Which of 12 crystals that contain mercury has a mean nearest-neighbour distance of 2.4818 Å, to within 0.0300 Å? The mean nearest-neighbour distance is calculated with r2SCAN in VASP, one candidate at a time.

We start from the following table, which gives the known mean atomic mass of each candidate.

| candidate | mean atomic mass (u) |
|---|---|
| MgHg3Se4 (Pm) | 117.7 |
| LaAlHg2 (Heusler) | 141.8 |
| Hg2SnF6 (P-62m) | 70.4 |
| Cu2HgSiTe3Se (P1) | 102.2 |
| Zn3Hg3Te5Se (P3m1) | 126.2 |
| CuAgHgSnTe4 (C2) | 125.1 |
| Hg2PCl (P3m1) | 116.9 |
| Zn3HgS4 (P-43m) | 65.6 |
| ZnHgS2 (Pmc2_1) | 82.5 |
| BeHgF3 (cubic perovskite) | 53.3 |
| HgCdTe2 (R3m) | 142.1 |
| Na2HgSnTe2S2 (Fmm2) | 85.6 |

In earlier results for crystals that contain mercury, those with a higher mean atomic mass have mostly had a larger mean nearest-neighbour distance, so we choose candidates with this in mind.

The search opens with Hg2PCl, which gives 2.5503 Å.

That is too high, so we turn to a crystal with a lower mean atomic mass: Cu2HgSiTe3Se, whose mean atomic mass is 102.2 u. It gives 2.4951 Å.

With this result we have found the crystal sought, and the search ends.